### Matching a wanted formation energy within crystals that contain lanthanum

The search covers 15 crystals that contain lanthanum. Target: a formation energy of −0.62 eV/atom, within 0.10 eV/atom. Each candidate is calculated in turn, with PBE in Quantum ESPRESSO 7.5. The volume per atom of every candidate is known from earlier calculations. It is listed below.

| candidate | structure | volume per atom (Å³) |
|---|---|---|
| LaY | R-3m | 34.58 |
| LaSn3 | Cu3Au type | 27.89 |
| RbKLa2Se4 | C2/m | 33.82 |
| LaSc2N3 | P-3m1 | 13.67 |
| La2AlRuO6 | P4/mmm | 11.88 |
| LaY2S3 | Immm | 22.55 |
| La2Hf2O7 | Fd-3m | 14.45 |
| NaLaW2O8 | I-4 | 14.36 |
| LaScAl2O6 | R32 | 10.48 |
| La4Lu2ScAlO12 | Cm | 14.35 |
| LiLaRu2O6 | P4/mmm | 12.10 |
| LaFeSO2 | P4/mmm | 14.49 |
| La3Sc2InN6 | P3m1 | 15.24 |
| LaAlInAu3 | P2/m | 21.62 |
| LaFeSe3 | cubic perovskite | 22.73 |

The choice is guided by earlier results for crystals that contain lanthanum. There, a larger volume per atom usually means a higher formation energy.

Candidate one is NaLaW2O8. Result: −2.53 eV/atom. This undershoots. The search turns to LaSn3, whose volume per atom is larger at 27.89 Å³. The result is −0.57 eV/atom. The result matches −0.62 eV/atom. This crystal is the answer.